Of 9 crystals of space group C2/m that contain oxygen, one is sought whose electronic permittivity comes to 2.252, within 0.100. Each candidate is calculated in turn with PBE in VASP 6.6.1.

The following table lists the band gap for every candidate, taken from earlier calculations.

| candidate | band gap (eV) |
|---|---|
| ScAlCu2O4 | 1.914 |
| Na2CO3 | 3.860 |
| Ti3SiO8 | 1.465 |
| HfSi3O8 | 3.418 |
| TiGe3O8 | 1.633 |
| ZrSi3O8 | 3.014 |
| TiSi3O8 | 1.728 |
| MgV2O6 | 2.404 |
| NaLi3C2O6 | 3.991 |

Among crystals of space group C2/m that contain oxygen, a larger band gap has mostly gone with a lower electronic permittivity in earlier results, and the search uses this as a guide.

First comes ScAlCu2O4. Its electronic permittivity is 5.794.

This is too high, so the next candidate has a larger band gap: NaLi3C2O6, at 3.991 eV. It gives 2.303.

Its result meets the target of 2.252 within the tolerance, and the search among the crystals ends.